This record addresses the following question: which of 9 crystals that contain titanium has a maximum zone-centre phonon frequency without LO shift of 279 cm⁻¹, within 20 cm⁻¹? The maximum zone-centre phonon frequency without LO shift is calculated for one candidate at a time with HISS in the unnamed plane-wave code. The mean atomic mass of each candidate is already known and is listed below.

```
candidate  structure  mean atomic mass (u)
Ti3SbO2        P-3m1                    50
TiSn       NiAs type                    83
TiSi       NiAs type                    38
TiS        NiAs type                    40
Ti2SiGeO8      I-4m2                    27
TiGe       NiAs type                    60
TiMnIrGe       F-43m                    92
TiAlCu2       P4/mmm                    50
TiO2        P4_2/mnm                    27
```

In earlier results for crystals that contain titanium, the maximum zone-centre phonon frequency without LO shift was mostly lower when the mean atomic mass was higher. This tendency is used to select among the candidates. For TiGe, the first crystal calculated, the maximum zone-centre phonon frequency without LO shift is 326 cm⁻¹. To bring the result down, a crystal with a higher mean atomic mass is chosen, namely TiSn at 83 u, and it yields 280 cm⁻¹. This crystal is the one that was sought, and the search ends here.